Take 15 crystals that contain sulfur. We look for a Young's modulus of 30.70 GPa, with a tolerance of 5.00 GPa. We calculate one crystal after another with SevenNet-0 in SevenNet 0.13.0.

The table below lists the volume per atom for each candidate. These values come from earlier calculations.

```
candidate      structure  volume per atom (Å³)
Mg4Zn4Se3S5          R3m                22.967
Cr2SO9              Cmmm                11.922
NbSO                Cmmm                15.771
Cd3Hg3Se2S4           Cm                27.901
Li2Ga2S3O             Pc                17.949
KVS2                 R3m                20.840
Ni3SnPbS2           R-3m                17.359
Co4Se3S5              R3                14.837
NaGdSeS              R3m                25.118
Al2Tl2SO3           R-3m                20.010
TiSnSO2           P4/mmm                14.972
CdAg2GeSe2S2        Fmm2                25.556
Mn5HgSe2S4          P3m1                24.460
Li2Ga2SeS3            C2                21.363
Zr2Sn2Te3SeS4         Cm                28.269
```

Here is a rule of thumb for crystals that contain sulfur. When the volume per atom is larger, the Young's modulus is mostly lower. Earlier results support this, and we use it to choose.

We start with NbSO. The result is 138.57 GPa.

Above target. We go to CdAg2GeSe2S2, with its larger volume per atom of 25.556 Å³, and get 28.90 GPa.

That is close enough to the target. This crystal is the one, and it took two runs to find.